### Setting the density of states near the Fermi level of ZrInCuBi (P4/nmm) through the choice of biaxial strain in the (001) plane

For ZrInCuBi (P4/nmm), the biaxial strain in the (001) plane giving a density of states near the Fermi level of 0.461 states/eV per atom within 0.005 states/eV per atom is located with PBE calculations in Quantum ESPRESSO 7.5. Runs exist for -2, -1, 0, +1 and +2 % and for no other setting.

At 0 %, the first run yields 0.440 states/eV per atom.

The value is too low. Since a single run gives no direction, a second run follows at -2 %, giving 0.384 states/eV per atom.

From a straight line through the last two results, the target lies at about +0.8 %. We run at +1 %, the nearest setting available, and obtain 0.464 states/eV per atom.

The target of 0.461 states/eV per atom is thus met within tolerance, after three runs.